Using VASP 6.6.1 with PBEsol, we determine the strain along [100] under uniaxial stress at which the density of TaNbBi2O8 (Pm) comes to 8.057 g/cm³, allowing a tolerance of 0.020 g/cm³. Runs are limited to -3, -1.5, 0, +1.5 and +3 %, and no intermediate settings are available.

The initial calculation at 0 % yields 8.152 g/cm³. So far the value is too high. It is known that stretching a crystal usually lowers its density. The search therefore moves to +1.5 %, which gives 8.056 g/cm³. This agrees with the target of 8.057 g/cm³ within the tolerance, and the search ends after two runs. From an interpolation between the runs, exactly 8.057 g/cm³ would lie near +1.48 %.